Goal: the biaxial strain in the (0001) plane at which the in-plane stress of LaCuO2 (R-3m) reaches −3.397 GPa, within 0.500 GPa. Calculations use SCAN+rVV10 in VASP. The choice is limited to -2.4, -1.2, +1.2 and +2.4 %. Runs at other settings are not possible.

First setting +2.4 %. The value comes out as 3.784 GPa. More stretching needs more tensile stress. The value so far is too high. So +1.2 % is tried next. It gives 2.029 GPa.

Drawing a straight line through the two latest runs points to about −2.5 %. So the next run is at −2.4 %, which gives −4.809 GPa. By a straight line through the last two results, the target lies near −1.7 %. −1.2 % is the closest setting available. It yields −2.385 GPa. −2.4 % and −1.2 % are adjacent settings. Their results bracket the target of −3.397 GPa. Neither lies within the tolerance. The nearer one is −1.2 %, giving −2.385 GPa. The target would be reached at about −1.7 % on a straight line between them.